Finding the pressure that gives Cs2InCuI6 (Fm-3m) the wanted mean nearest-neighbour distance

The question is simple to state: what pressure gives Cs2InCuI6 (Fm-3m) a mean nearest-neighbour distance of 3.08 Å, to within 0.01 Å? Calculations with PBE in the unnamed code provide the answer. The settings at which I am able to carry out runs are 0, 1, 2 and 4 GPa.

The first run, at 0 GPa, gives 3.14 Å.

My result is too high at this point. Since pressure usually brings the atoms closer together, the next setting should be 2 GPa. It gives 3.05 Å.

If I draw a straight line through the last two results, it meets the target near 1.3 GPa. I run the closest available setting, 1 GPa, and obtain 3.09 Å.

The result is close enough to the target, so I end the search after three runs.